**Selecting a crystal by effective electron mass from crystals that contain antimony**

This section looks among 10 crystals that contain antimony for one whose effective electron mass lies within 0.02 mₑ of 0.38 mₑ. Each candidate was calculated in turn with PBE in CP2K 2026.2. The structures used here had previously been relaxed with r2SCAN.

The minimum direct gap of each candidate is known from earlier calculations and is listed in the following table.

```
candidate     structure  minimum direct gap (eV)
KSbS2              C2/c                      1.7
TlSbO3              R-3                      2.5
AlGaSb4N6            Cm                      1.1
GaAlSb2              Cm                      0.6
NaSbO3              R-3                      3.1
Al4Sb3As           Amm2                      0.5
Al2GaSb3           Imm2                      0.9
Y2Mg3Sb4          P-43m                      1.4
KSbO3               R-3                      3.1
Al3Ga3Sb4As2         Cm                      0.4
```

For crystals that contain antimony, earlier results indicate that the effective electron mass is mostly larger where the minimum direct gap is larger. I chose the candidates accordingly. A first calculation for Al2GaSb3 gave 0.15 mₑ. With the result too low, a larger minimum direct gap was called for, and Y2Mg3Sb4 (1.4 eV) came next, giving 0.39 mₑ. This crystal is the one that was sought, and the search ended after two runs.